Ga4Ni3Pt (R3): biaxial strain in the (0001) plane required for a specified density

The density of Ga4Ni3Pt (R3) depends on the biaxial strain in the (0001) plane, and PBE runs in VASP are used to find where it reaches 9.90 g/cm³, within 0.01 g/cm³. Calculations can be performed at 0, +0.5, +1 and +1.5 % only.

The initial run is made at 0 % and gives 10.00 g/cm³.

+0.5 % is chosen next because the value is too high and stretching a crystal usually lowers its density. The calculation returns 9.95 g/cm³.

A straight line through the last two runs reaches the target at about +1.00 %. The nearest available setting is +1 %, which gives 9.90 g/cm³.

This value is close enough to the target, and the search stops here.